Search over biaxial strain in the (0001) plane for a target strain normal to the plane of Cd2SeS (P3m1)

The question here is at which biaxial strain in the (0001) plane the strain normal to the plane of Cd2SeS (P3m1) comes within 0.09 % of 0.94 %. I answered it with PET-OMat-S+D3(BJ) calculations in UPET. My runs can be set up at -1, -0.5, +0.5 and +1 % and nowhere else.

At +0.5 %, the first run gives −0.46 %.
The current value is too low. From physics, a crystal that is stretched in a plane usually gets thinner across it. The next setting is therefore −1 %, and there the value is 0.89 %.
I accepted this value, since it lies within the tolerance, and made no further runs.